# Searching crystals that contain oxygen for a target maximum zone-centre phonon frequency without LO shift

The aim is to find a crystal among 11 crystals that contain oxygen whose maximum zone-centre phonon frequency without LO shift is 533 cm⁻¹, accurate to 10 cm⁻¹. Candidates are run one at a time with MACE-MPA-0+D3(BJ) in MACE 0.3.16. From previous calculations, the mean nearest-neighbour distance of each candidate is as follows.

```
candidate         structure  mean nearest-neighbour distance (Å)
Y2GaInO6              P-6m2                               2.0708
LaTaPb2O6               R-3                               2.1662
Sr2TiPbO6              I4/m                               2.1135
ScBiSO2                I4mm                               2.3262
As2Se2O              P4/nmm                               2.3582
SrAgPO4                Cmcm                               1.8080
CaHfAl2O6               R32                               1.9349
LuGaO3                 Imm2                               2.0026
SrSnO3     cubic perovskite                               2.2108
ScTaO4                I-4m2                               1.9993
Mg4TiSnO8              P2/m                               2.0072
```

The choice is guided by earlier results for crystals that contain oxygen, in which candidates with a larger mean nearest-neighbour distance mostly have a lower maximum zone-centre phonon frequency without LO shift.

Starting with Sr2TiPbO6, the result is 724 cm⁻¹.

Since the value is too high, a crystal with a larger mean nearest-neighbour distance comes next. That is ScBiSO2, at 2.3262 Å, and it yields 535 cm⁻¹.

This is the crystal we were looking for, so the search ends here.